The aim was to find the share of In replaced by La for which the lattice parameter a of ScIn3O6 (R3) equals 5.8774 Å within 0.0300 Å. All runs used optB88-vdW in SIESTA. Calculations are available only at the following settings: 0, 33.3, 66.7 and 100 %.

The search started at 0 % with a result of 5.5508 Å. A value below the target at the limiting setting restricted the search to the settings on the opposite side. Accordingly, 33.3 % was chosen for the second run, and it gave 5.6799 Å. The last step went in the right direction but not far enough, so the next run was made further on, at 100 %. It gives 6.0515 Å. A straight line through the last two runs reaches the target at about 69 %. The nearest available setting, 66.7 %, gives 5.8701 Å. At 66.7 %, the result of 5.8701 Å lies within the tolerance, and the search ends after four runs.